# Which pressure gives LaLuO3 (P3m1) the mean nearest-neighbour distance we want?

The task is to find the pressure at which LaLuO3 (P3m1) has a mean nearest-neighbour distance of 2.2482 Å, within 0.0040 Å, using PET-OMat-S calculations in UPET. The search is confined to 0, 3, 6 and 12 GPa, as these are the only settings at which runs can be made.

At 0 GPa, the starting point, the result is 2.2778 Å. The result so far is too high, and physics points the way: pressure usually brings the atoms closer together. Moving accordingly to 6 GPa gives 2.2568 Å. That was a move in the right direction, only too short. A run further on, at 12 GPa, yields 2.2372 Å. The search ends without a match. The settings 6 GPa and 12 GPa are neighbours, and the target of 2.2482 Å lies between their results, yet neither comes within the tolerance. The closer of the two is 6 GPa, with 2.2568 Å, and a straight line between the two results reaches the target at about 8.6 GPa.